### Share of Cu replaced by Ag as a control on the density of Cu2O (Pn-3m)

We ask at which share of Cu replaced by Ag the density of Cu2O (Pn-3m) reaches 6.3 g/cm³, within 0.1 g/cm³, and answer this with PET-OMAD-S calculations in UPET. Calculations are available only at the following settings: 0, 25, 50, 75 and 100 %.

We begin at 50 %, where the calculation yields 7.0 g/cm³. The value lies above the target. Since one run alone cannot show the direction, we try 75 % next and obtain 7.2 g/cm³. The last step went the wrong way, so the next run is on the other side, at 25 %. It gives 6.7 g/cm³. The value approached the target but did not reach it. Moving on to 0 %, the result is 6.3 g/cm³. This meets the target of 6.3 g/cm³ within the tolerance, which concludes the search after four runs.